Which of 11 crystals of three elements has a refractive index of 3.934, within 0.080? We calculate the refractive index one candidate at a time with AK13 in VASP 6.6.1. All crystal structures had been relaxed with r2SCAN prior to these calculations.

The minimum direct gap of each candidate is known from earlier calculations, as listed below.

| candidate | minimum direct gap (eV) |
|---|---|
| CdSiO3 (R-3) | 3.669 |
| Ca2CdO3 (P-3m1) | 3.860 |
| CaAl2C2 (P-3m1) | 2.486 |
| ZnSnO3 (R3c) | 2.252 |
| Ca2ZnO3 (P-3m1) | 4.540 |
| CdSnO3 (R-3) | 2.463 |
| TiIrSb (half-Heusler) | 1.863 |
| Al2TeSe4 (I4/m) | 2.361 |
| ScPO4 (Cmmm) | 2.200 |
| ZrIrSb (half-Heusler) | 2.022 |
| SrAl2C2 (P-3m1) | 2.085 |

For crystals of three elements, earlier results link a larger minimum direct gap mostly to a lower refractive index. This guides the selection.

First, Al2TeSe4 is calculated: 2.579. The result falls short of the target. Next is TiIrSb, with a smaller minimum direct gap of 1.863 eV, which yields 4.103. From a straight line through the last two points, the target lies at a minimum direct gap near 1.918 eV. We calculate ZrIrSb (2.022 eV) and obtain 3.911. This crystal is the one sought, and the search ends.